Which of these 11 crystals that contain antimony has a longitudinal speed of sound of 4.1 km/s, give or take 0.1 km/s? We go through them one by one, computing the longitudinal speed of sound with PET-OMat-S+D3(BJ) in UPET. Here is the volume per atom for each candidate, taken from earlier calculations:

```
candidate             volume per atom (Å³)
Ga2In2Sb3As (Cm)                     30.19
TaNbSb2 (C2)                         20.78
KHgSb (P6_3/mmc)                     33.68
Al3SbAs2 (C222)                      24.78
Al5Sb2P3 (I-4m2)                     23.46
Ga2InSb3 (P6_3mc)                    30.90
Ga5Sb4As (I-4)                       27.52
Al3In3SbAs3P2 (P31m)                 25.46
Al3Ga3Sb3As2P (P31c)                 25.20
TaNbSb2 (Cc)                         20.78
Al12BiSb2As3P6 (P1)                  23.04
```

Among earlier results for crystals that contain antimony, those with a larger volume per atom mostly have a lower longitudinal speed of sound, so that is what guides the choice here.

1. First up is Al5Sb2P3, which gives 5.9 km/s.
2. The value lies above the target. A crystal with a larger volume per atom should help, so Ga2InSb3 (30.90 Å³) is next, giving 3.7 km/s.
3. The linear estimate from the last two results is a volume per atom of about 29.55 Å³. Of those left, Ga2In2Sb3As is nearest, with 30.19 Å³, and it comes out at 3.8 km/s.
4. We're below the target, so we pick Ga5Sb4As, whose volume per atom of 27.52 Å³ is smaller. That gives 4.1 km/s.

With that result, close to 4.1 km/s, this crystal is the one the search was looking for.